**Finding the pressure that gives Y2Sc3AlN6 (C2/m) a desired lattice parameter c**

We want to find the pressure at which Y2Sc3AlN6 (C2/m) has a lattice parameter c of 5.59 Å, to within 0.01 Å, using MACE-MPA-0 calculations in MACE. Calculations are available only at the following settings: 0, 5, 10 and 15 GPa.

The search opens with a run at 0 GPa, which gives 5.64 Å. The value so far is too high. Since pressure usually shortens the lattice parameters, the next setting to try is 10 GPa, which gives 5.55 Å. A linear estimate from the last two points puts the target near 5.6 GPa, so we run at 5 GPa, the closest setting, and obtain 5.59 Å. This is close enough to 5.59 Å to end the search, which took three runs in total.